Worked exercise: from a list of 10 point defects in crystals that contain copper, identify one with a change in volume per atom of -0.70 %, give or take 0.10 %. The calculations use SevenNet-l3i5+D3(BJ) in SevenNet and are done one by one. The following table lists the distance to the site's neighbours of the candidates, as found in earlier calculations.

| candidate | crystal structure | defect | mean distance to neighbours (Å) |
|---|---|---|---|
| ScAlCu2O4 | P-3m1 | F-doped, cell of 32 atoms | 1.91 |
| Cu2HgSiSe4 | I-4 | Bi-doped, cell of 32 atoms | 2.74 |
| Cu3PS4 | Pmn2_1 | Sb-doped, cell of 32 atoms | 2.52 |
| ScInCu2O4 | P-3m1 | 25% N | 1.77 |
| GaCuSe2 | I-42d | Ru-doped, cell of 32 atoms | 2.40 |
| Ga2CuAgTe2Se2 | C2 | Sb-doped, cell of 40 atoms | 2.59 |
| CuInS2 | P-4m2 | Br-doped, cell of 32 atoms | 2.78 |
| Cu2O | Pn-3m | Zn-doped, cell of 24 atoms | 1.90 |
| Zn2CuAs2O8 | P-1 | Ge-doped, cell of 26 atoms | 1.78 |
| Cu2BrCl | P4_2cm | Ag-doped, cell of 32 atoms | 2.47 |

For point defects in crystals that contain copper, earlier results indicate that the change in volume per atom is mostly larger where the distance to the site's neighbours is larger. We let this steer the search.

We begin with Sb-doped Ga2CuAgTe2Se2, and its change in volume per atom is found to be -0.12 %. That is too high, so we turn to a crystal with a smaller distance to the site's neighbours: Sb-doped Cu3PS4, whose distance to the site's neighbours is 2.52 Å. It gives 2.40 %. The value for Sb-doped Cu3PS4 lies further from the target than before. The distance to the site's neighbours is evidently not all that counts, and we proceed. To bring the value down, we move to Zn-doped Cu2O, whose distance to the site's neighbours of 1.90 Å is smaller. Its result is -3.21 %. The target has not been reached, and so the next choice is Ru-doped GaCuSe2, with a larger distance to the site's neighbours (2.40 Å). This gives -0.67 %. This is the crystal that meets the target of -0.70 %, and we stop after four runs.